Controlling the mean nearest-neighbour distance of Co3Ge2Se2 (R-3m) through the strain along [0001] under uniaxial stress

To determine the strain along [0001] under uniaxial stress at which Co3Ge2Se2 (R-3m) attains a mean nearest-neighbour distance of 2.368 Å, within 0.001 Å, a series of PET-OMat-S calculations was carried out in UPET. Only the settings -2.4, -1.2, 0, +1.2 and +2.4 % can be examined, as the runs are restricted to these values.

A first run at +1.2 % produces 2.384 Å. It is known that stretching a crystal usually moves its atoms apart. As the result so far was too high, the search continued with −1.2 %, yielding 2.373 Å. A straight line through the last two results reaches the target at about −2.3 %. The nearest available setting is −2.4 %, which gives 2.367 Å. That result falls within the tolerance, which brought the search to an end.